## Finding the strain along [001] under uniaxial stress that gives Nb2CN (P4/nmm) the wanted volume per atom

We looked for the strain along [001] under uniaxial stress at which the volume per atom of Nb2CN (P4/nmm) comes to 11.309 Å³, give or take 0.020 Å³. All runs were done with PET-MAD-S 1.6 in UPET. We only have calculations at 0, +1.5, +3 and +4.5 %, so those are the settings to choose from.

A first calculation at 0 % comes out at 11.093 Å³. The value so far is too low. Since stretching a crystal usually gives it more volume, the next setting to try is +1.5 %, which gives 11.202 Å³. Going by a straight line through the last two runs, the target should be at about +3.0 %. Running at the nearest setting, +3 %, gives 11.311 Å³. That is within the tolerance, so the search stops here.